Among 10 crystals that contain titanium, we want one whose mean nearest-neighbour distance comes to 1.7708 Å, within 0.0200 Å. The calculations use LAK in VASP, one candidate at a time.

For every candidate, the mean atomic mass is known in advance:

```
candidate            mean atomic mass (u)
Mg3Ti2ZnSi2O12 (P1)                    24
BaCaTi2O6 (Cmcm)                       37
TiTaNbN3 (P3m1)                        61
Ti2SnPb3O9 (Cmmm)                      65
ZrTiC2 (R-3m)                          41
Zr2HfTiO8 (C2/m)                       45
Ti2NbNi2Si3 (Pm)                       49
Ba2HfTiO6 (Amm2)                       60
Ti3Cu (Pm-3n)                          52
TiGeSe4 (Cmmm)                         73
```

We can use a trend seen in earlier results for crystals that contain titanium. Those with a higher mean atomic mass mostly have a larger mean nearest-neighbour distance, which tells us where to look. For TiGeSe4, the first one we try, the mean nearest-neighbour distance is 2.5324 Å. To bring the value down, we go to a crystal with a lower mean atomic mass: Mg3Ti2ZnSi2O12, at 24 u. This gives 1.7809 Å. So this is the crystal we were looking for, and the search stops here after two runs.